We want the share of Pb replaced by Ge at which MgHgPb2As4 (I-4) has a lattice parameter c of 6.130 Å. A deviation of up to 0.010 Å is acceptable. The calculations use PBEsol in VASP 6.6.1. The calculations are limited to the settings 0, 25, 50, 75 and 100 %.

A first calculation at 50 % yields 6.082 Å. That is too low. A single point does not show the trend. A run at 0 % gives 6.179 Å. A linear estimate from the last two runs gives about 25 %. The nearest setting we can use is 25 %. There the value is 6.133 Å. The value matches the target within the tolerance. The search is complete after three runs.